At which biaxial strain in the (001) plane does the volume per atom of Ni3IrSi3Ge (Pm) come to 13.041 Å³, within 0.020 Å³? This is answered by PET-MAD-S 1.6 calculations carried out in UPET 0.3.1. The settings available for runs are limited to -1.5, -0.75, 0, +0.75 and +1.5 %.

The first run, at 0 %, gives 12.946 Å³. It is known that stretching a crystal usually gives it more volume. With the current value too low, +0.75 % was therefore chosen next, and 13.034 Å³ was obtained. This is within the tolerance, and the search ends.